## Matching a target band gap across crystals of space group R3m

Which of 11 crystals of space group R3m has a band gap of 1.13 eV, within 0.10 eV? We calculate the band gap one candidate at a time with HSE06@PBE in GPAW. The crystal structures used here are relaxed beforehand with LDA. The table lists the mean atomic mass of each candidate, which is already known.

```
candidate,mean atomic mass (u)
Ga2AsP,61
HgPbS2,118
MgSnTeS,76
CaSnO3,41
InAlSb2,96
ZrSi3O8,25
K2TaNbO6,45
Al4Cd2Se7S,66
NaYAsBr,67
ZnCdSe2,84
Sn4Se3S5,73
```

Earlier results for crystals of space group R3m show that those with a higher mean atomic mass mostly have a smaller band gap. We use this to guide the choice. First comes MgSnTeS, with a result of 0.46 eV. This is too low, so we move to a crystal with a lower mean atomic mass: Al4Cd2Se7S, with 66 u. It gives 2.53 eV. Fitting a straight line to the last two results gives about 73 u for the mean atomic mass. The closest candidate left is Sn4Se3S5 (73 u), which yields 1.17 eV. This is the crystal we look for, and no further candidates are needed.